We want the strain along [110] under uniaxial stress at which Al2SbAs (P4/mmm) has a density of 4.919 g/cm³, to within 0.005 g/cm³. To find it we run r2SCAN+SOC in the unnamed code at several settings. Calculations can be done at -1.2, 0, +1.2 and +2.4 %, and at no other setting.

Starting point: +2.4 %, which gives 4.886 g/cm³. The current result is too low. It helps to recall that stretching a crystal usually lowers its density. Following that, we moved to +1.2 %, with a result of 4.920 g/cm³.

That is close enough to 4.919 g/cm³ to count, so the search ends after two runs. If we interpolate between the runs, the setting for exactly 4.919 g/cm³ comes out near +1.24 %.